**GaInAsP (P-4m2): which biaxial strain in the (110) plane gave the mean nearest-neighbour distance we were after**

The question was at which biaxial strain in the (110) plane the mean nearest-neighbour distance of GaInAsP (P-4m2) would reach 2.4776 Å, within 0.0020 Å, and we answered it with PBE calculations in the unnamed plane-wave code. Only the settings -3.6, -2.4, -1.2 and 0 % are admissible for the calculations.

The first run, at 0 %, gave 2.5020 Å. At this point the value was too high. We knew that stretching a crystal usually moves its atoms apart, so we moved to -1.2 %, which gave 2.4917 Å.

From the last two runs, a linear estimate gave about -2.8 %. We could not run exactly there, so we took -2.4 % and got 2.4817 Å. The direction was right, but we had not gone far enough. We continued to -3.6 %, which came out at 2.4718 Å. No available setting gave a result within the tolerance of the target. The two neighbours -3.6 % and -2.4 % straddled 2.4776 Å, and -2.4 % was the closer of them, with 2.4817 Å. A straight line through both results crossed the target near -2.9 %.